This workflow looks for the strain along a shortest lattice vector under uniaxial stress that brings the band gap of Bi4Te5Se (single layer) to 0.892 eV, allowing a deviation of 0.008 eV, and answers the question with PBE calculations in VASP. Runs are possible only at the following settings: -1, 0, +1 and +2 %.

Starting at 0 %, the workflow obtains 0.950 eV. The value lies above the target. Since one run alone does not reveal the direction, a second run is made at +2 %, which gives 0.875 eV. The target lies between the results at 0 % and +2 %, so the next run is at +1 %, between the two. It gives 0.916 eV. Because the results for the neighbouring settings +1 % and +2 % bracket the target of 0.892 eV without either lying within the tolerance, no setting is selected. The nearer one is +2 %, which gives 0.875 eV. A straight line through both results meets the target at approximately +1.6 %.